The task is to find the share of In replaced by Hg at which In4PN3 (Pmm2) has a lattice parameter a of 3.602 Å, to within 0.002 Å. The answer is sought through PBEsol calculations in VASP. The settings open to calculation are restricted to 0, 6.25, 12.5 and 25 %.

The search begins at 0 %, which gives 3.673 Å. At the extreme setting used first, the value was too high. This leaves only the settings on one side to be tried. The run at 12.5 % gives 3.597 Å. The target lies between the results at 0 % and 12.5 %, so the next run is at 6.25 %, between them. It gives 3.608 Å. The search ends without a setting within the tolerance. Neighbouring settings 6.25 % and 12.5 % give results on either side of 3.602 Å. Of these, 12.5 % is closer, with 3.597 Å. Interpolating linearly places the target at about 9.7 %.

The following table gives every run, in the sequence in which it was performed.

| share replaced (%) | a (Å) |
|---|---|
| 0 | 3.673 |
| 12.5 | 3.597 |
| 6.25 | 3.608 |